## The transverse speed of sound of crystals that contain selenium: selecting a candidate with a desired value

Among 11 crystals that contain selenium, a crystal is sought with a transverse speed of sound of 1.698 km/s, within a tolerance of 0.020 km/s. The transverse speed of sound of each candidate is calculated in turn with PET-MAD-S 1.6, using UPET.

Previous calculations supply the following values of the mean nearest-neighbour distance for the candidates.

| candidate | mean nearest-neighbour distance (Å) |
|---|---|
| Ga2Tl2SeS3 (Pm) | 2.4784 |
| Na4Ag4Te2SeS (I4mm) | 2.8643 |
| Cd10TeSe8S (Cm) | 2.6414 |
| Cd2SeS (P-4m2) | 2.5799 |
| Pd2Sb2TeSe (P2_1) | 2.6761 |
| Pb6Te3Se2S (C2/m) | 3.1164 |
| In2AgBiSe2 (I-4m2) | 2.6963 |
| LiAl2AgSe4 (I-4) | 2.4512 |
| Mg2Hg3Te4Se (Imm2) | 2.7538 |
| Ag2SnTe2Se (Cmc2_1) | 2.6886 |
| Mg3Cd5SeS7 (R3m) | 2.5011 |

In earlier results for crystals that contain selenium, the mean nearest-neighbour distance and the transverse speed of sound mostly move in opposite directions, those with a larger mean nearest-neighbour distance having a lower transverse speed of sound. This serves as a guide to the choice. Mg3Cd5SeS7 is calculated first and gives 2.043 km/s. The result lies above the target. A candidate with a larger mean nearest-neighbour distance is therefore selected, namely In2AgBiSe2, at 2.6963 Å, and its calculation yields 1.426 km/s. A straight line through the last two results places the target at a mean nearest-neighbour distance of about 2.6102 Å. Of the remaining candidates, Cd2SeS comes closest, with 2.5799 Å, and gives 1.704 km/s. This crystal thus satisfies the criterion, and the search ends here.